Band gap across crystals that contain titanium

There are 11 crystals that contain titanium to choose from. We want one whose band gap is 2.0 eV, to within 0.1 eV. The band gap is calculated for each candidate in turn, with GPAW 26.7.0 at the RPBE level. Structure relaxation was done separately, with r2SCAN.

We list the mean atomic mass of each candidate, which is already known.

| candidate | mean atomic mass (u) |
|---|---|
| ZrHf2TiO8 (Cm) | 52.0 |
| TiTa2NbC4 (P2/m) | 68.8 |
| SrTiO3 (cubic perovskite) | 36.7 |
| Zr3TiSe2O6 (Pm) | 48.0 |
| HfTiSe4 (P2_1/m) | 90.4 |
| TiTaVSi6 (P2) | 49.8 |
| TiNbAl2W2C2 (P3m1) | 73.3 |
| TiTa5Ru6 (P2/m) | 129.9 |
| BaSrHfTiO6 (F-43m) | 54.7 |
| Ti3Pt (Pm-3n) | 84.7 |
| SrCaTi2O6 (P4/mmm) | 31.9 |

We pick candidates using earlier results for crystals that contain titanium. In that group, a higher mean atomic mass mostly means a smaller band gap.

Candidate 1 is TiTa2NbC4. It gives 0.0 eV.

The value falls short. SrCaTi2O6 has a lower mean atomic mass, namely 31.9 u. We calculate it and get 2.0 eV.

The target is met by SrCaTi2O6, which gives 2.0 eV, after two runs.